The question is which of 14 crystals of space group Pnma reaches a bulk modulus of 129.6 GPa, give or take 6.0 GPa. Each candidate gets its own SevenNet-l3i5 calculation in SevenNet.

Here is the formation energy of each candidate, from earlier calculations:

| candidate | formation energy (eV/atom) |
|---|---|
| MgGeO3 | -2.03 |
| NbReP | -0.61 |
| CoAs | -0.33 |
| Sc2SnO5 | -2.66 |
| Al2SnO5 | -2.38 |
| PtSi | -0.68 |
| Na2HIO | -1.34 |
| LiTaGeO5 | -2.32 |
| HfTaSi | -0.67 |
| HfSnO3 | -2.51 |
| BaSO3 | -2.19 |
| ZrSi | -0.93 |
| TiPtSi | -1.02 |
| HfPtSi | -1.11 |

Looking at earlier results for crystals of space group Pnma, we see that a higher formation energy usually comes with a higher bulk modulus. That tells us where to look. Our first calculation is for PtSi, and it gives 156.0 GPa. Too high. Next is TiPtSi, whose formation energy is lower at -1.02 eV/atom, and it gives 187.9 GPa. So TiPtSi took us further from the target, even though formation energy said otherwise. Formation energy is only a rough guide, and the search continues. Since the result is above the target, we pick MgGeO3 with its lower formation energy of -2.03 eV/atom. That gives 186.1 GPa. The value being too high, the search turns to Sc2SnO5, which has a lower formation energy (-2.66 eV/atom). Its calculated value is 82.8 GPa. A straight line through the last two results puts the target at a formation energy of about -2.37 eV/atom. The closest remaining candidate is Al2SnO5, at -2.38 eV/atom, and it gives 125.8 GPa. That matches the target of 129.6 GPa within the tolerance, so this crystal is the one we wanted.